I ask at which share of I replaced by H the maximum zone-centre vibration frequency of NaI (rock salt) reaches 268 cm⁻¹, within 40 cm⁻¹, and answer it with PBEsol calculations in Quantum ESPRESSO. For this question I am restricted to runs at 0, 25, 75 and 100 %.

Beginning with 100 %, I get 837 cm⁻¹.
I began at an extreme setting, and the value came out too high. That leaves the settings on a single side, and of these I take 25 % next. The result is 254 cm⁻¹.
This is within the tolerance, so I stop here.
By interpolating between the runs I estimate that exactly 268 cm⁻¹ is reached at about 26.8 %.